The target is a band gap of 4.64 eV, within 0.10 eV. The candidates are 13 crystals that contain sulfur. One candidate at a time is calculated with SCAN0 in VASP 6.6.1. The crystal structures had been relaxed beforehand with r2SCAN. Already known for all candidates is the mean atomic mass. It appears in the table.

\begin{tabular}{lrr}
\hline
candidate & structure & mean atomic mass (u) \\
\hline
NaInS2 & I-42d & 50.48 \\
ReTeS & F-43m & 115.29 \\
MgHgS2 & I-42d & 72.25 \\
GaInAg2S4 & I-4 & 66.07 \\
Cu2AgSbS4 & I-42m & 60.62 \\
Na2GaInS4 & I-4 & 44.85 \\
K2GaInS4 & I-4 & 48.87 \\
Li2GaInS4 & I-4 & 40.83 \\
LiCu2SbS4 & I-42m & 48.00 \\
CdS & zinc blende & 72.23 \\
GaInAu2S4 & I-4 & 88.34 \\
NaCu2SbS4 & I-42m & 50.01 \\
CuCSN & P6\_3mc & 30.41 \\
\hline
\end{tabular}

Among crystals that contain sulfur, a higher mean atomic mass mostly goes with a smaller band gap. This rule comes from earlier results. It is used to pick the next candidate.

First, MgHgS2 is calculated. It gives 3.08 eV. The result falls short. Next comes Na2GaInS4, with a lower mean atomic mass of 44.85 u. The calculation gives 4.31 eV. The linear estimate from the last two results is a mean atomic mass of roughly 37.50 u. Li2GaInS4, with 40.83 u, is the closest of those left, and its result is 4.64 eV. With this result the search is complete after three runs. This crystal is the answer.